Target band gap within crystals of space group R3m: candidate search

The search covers 12 crystals of space group R3m, with a target band gap of 4.1 eV and a tolerance of 0.2 eV. Calculations are made with PBE+D3(BJ) in the unnamed code, one candidate at a time.

The table below lists the volume per atom of every candidate, as obtained in earlier calculations.

| candidate | volume per atom (Å³) |
|---|---|
| InGaZnO4 | 11.91 |
| BH12C3N | 7.95 |
| WS2 | 17.39 |
| BN | 8.96 |
| WSO | 14.16 |
| MoS2 | 17.22 |
| BaTiO3 | 12.98 |
| WSe2 | 19.86 |
| GaSe | 24.43 |
| AlTlTeO2 | 16.84 |
| TaS2 | 18.44 |
| PH12C6SN3 | 8.87 |

For crystals of space group R3m, earlier calculations indicate that the band gap is mostly smaller where the volume per atom is larger. Candidates are selected with this in mind.

For InGaZnO4, the first candidate, the band gap comes out as 1.2 eV.

Too low. A smaller volume per atom is chosen next, that of BH12C3N (7.95 Å³), which yields 6.4 eV.

A straight line through the last two results puts the target at a volume per atom of about 9.70 Å³. BN comes nearest among those left (8.96 Å³) and gives 4.2 eV.

The crystal sought is thus identified after three runs.